## A target density for Mg2VInO6 (Cc) and the biaxial strain in the (001) plane that yields it

We vary the biaxial strain in the (001) plane for Mg2VInO6 (Cc). The goal is a density of 4.219 g/cm³, within 0.006 g/cm³. The calculations use PET-OMAD-S in UPET. Only a fixed set of settings is available. These are 0, +1, +2 and +3 %.

The first setting tried is +1 %. It yields 4.290 g/cm³. So far the result is too high. Since stretching a crystal usually lowers its density, we move to +2 %. The result is 4.252 g/cm³. A straight line through the last two runs reaches the target at about +2.9 %. The nearest available setting is +3 %. It gives 4.219 g/cm³. The value lies within the tolerance. We stop after three runs.